Let me now determine at which biaxial strain in the (11-20) plane the maximum zone-centre phonon frequency without LO shift of ZrN (NiAs type) equals 682.33 cm⁻¹ to within 2.00 cm⁻¹. I calculate it with LDA, running SIESTA. The runs I have available cover -1.5, -1, -0.5 and 0 % and nothing in between.

I begin at 0 %, which gives 658.57 cm⁻¹.

My first run used a setting at one end of the range, and the value came out too low. That leaves settings on one side only, so I try -1 % next, which gives 681.05 cm⁻¹. That is within the tolerance, so I stop here.